Goal: find, among 11 crystals of three elements, one with a maximum zone-centre phonon frequency without LO shift of 628 cm⁻¹ (±20 cm⁻¹). Each candidate is calculated in turn with r2SCAN in the unnamed code.

Here are the candidates with their bulk modulus, taken from earlier calculations:

| candidate | structure | bulk modulus (GPa) |
|---|---|---|
| GaIn6Sb7 | R3 | 44.3 |
| BaSiO3 | cubic perovskite | 205.1 |
| Y3InN | Pm-3m | 92.0 |
| ScIn3C3 | P6_3/mmc | 124.7 |
| LuIn3C3 | P6_3/mmc | 123.9 |
| Li2HfF6 | P-31m | 66.7 |
| BaTiO3 | R3m | 114.8 |
| LuWO4 | Cmmm | 206.8 |
| ScWO4 | Cmmm | 221.0 |
| LaWO4 | Cmmm | 174.1 |
| KLuTe2 | R-3m | 31.6 |

Among crystals of three elements, those with a higher bulk modulus have mostly had a higher maximum zone-centre phonon frequency without LO shift in earlier results. That guides which candidate to try.

GaIn6Sb7 goes first and gives a maximum zone-centre phonon frequency without LO shift of 198 cm⁻¹.

As the value fell short of the target, LaWO4, whose bulk modulus is higher at 174.1 GPa, was calculated next and gave 801 cm⁻¹.

Joining the last two results by a straight line, the target falls at a bulk modulus of about 136.9 GPa. Next is ScIn3C3, at 124.7 GPa: 645 cm⁻¹.

This crystal fits, so the search stops.